This search looks for the strain along [1-100] under uniaxial stress at which the volume per atom of ZrN (NiAs type) comes to 12.00 Å³, to within 0.01 Å³. r2SCAN calculations, run in VASP. Only -3, -2, -1 and 0 % are open for calculation.

First run at 0 % gives 12.07 Å³. As stretching a crystal usually gives it more volume, a value that is too high calls for a step toward -2 %. That run gives 11.93 Å³. Drawing a line through the last two results gives about -1.0 %. At -1 % the result is 12.00 Å³. That meets the target of 12.00 Å³ within tolerance. Search closed after three runs.